The task is to find the pressure at which the change in volume per atom of In3Ag3Bi2 (Pm) reaches -7.755 %, to within 0.300 %. Calculations with r2SCAN in VASP are used to answer it. The settings that can be calculated are 1.5, 3, 4.5 and 6 GPa. Values in between cannot be run.

We began at 3 GPa, which gives -5.728 %. That is too high. To establish the direction, a second run at 6 GPa was made, giving -9.481 %. The last two runs, joined by a straight line, point to about 4.6 GPa. The run at 4.5 GPa, the nearest available, gives -7.670 %. The result is within tolerance of the target of -7.755 %, and the search closes here.